Search over pressure for a target lattice parameter c of TiTaMoC3 (P3m1)

It is to be determined at which pressure the lattice parameter c of TiTaMoC3 (P3m1) is 7.43 Å, with a tolerance of 0.01 Å. PBEsol calculations in GPAW are used for this. Only the settings 0, 4, 8, 12 and 16 GPa are available for the runs.

A first run was made at 0 GPa, giving 7.54 Å. Because pressure usually shortens the lattice parameters, a value that is too high indicates on which side the next setting should lie. The run is therefore made with 8 GPa. It gives 7.48 Å.

A straight line through the last two runs reaches the target at about 14.7 GPa. The nearest available setting, 16 GPa, was run next and gave 7.43 Å. As the target is reached within the tolerance, the search is stopped. Three runs were made in all.